Progress on matching a set band gap among crystals of space group R-3 that contain oxygen

The question for this part of the work was which of 14 crystals of space group R-3 that contain oxygen reaches a band gap of 5.589 eV, within 0.200 eV. We answered it with HSE06@PBE calculations in GPAW 26.7.0, one candidate after another. The structures used here were relaxed beforehand with r2SCAN. The table below gives the mean atomic mass of each candidate, which was known before the search began.

```
candidate,mean atomic mass (u)
Ca2LaRuO6,41.6
MgSiO3,20.1
NaBiO3,56.0
Li2MgC2O6,14.4
RbSn2Sb3O12,48.9
BiSbO3,75.7
MgSnO3,38.2
Sr6Li2SbAsO12,42.2
Ba2LaSbO6,63.1
In6WO12,56.0
CaSnO3,41.4
RbSn2P3O12,33.8
Ca3WO6,40.0
GaInO3,46.5
```

Earlier results for crystals of space group R-3 that contain oxygen show that those with a higher mean atomic mass mostly have a smaller band gap, and this was used to guide the choice of candidates.

We began with GaInO3 and obtained a band gap of 3.283 eV. Since the value lay below the target, the next candidate was MgSiO3, which has a lower mean atomic mass of 20.1 u, and its calculation returned 8.145 eV. From a linear estimate based on the last two results we expected the target near a mean atomic mass of 34.0 u, so we took RbSn2P3O12, the closest remaining candidate at 33.8 u, and obtained 5.706 eV. The search therefore stopped with this crystal as the one being looked for.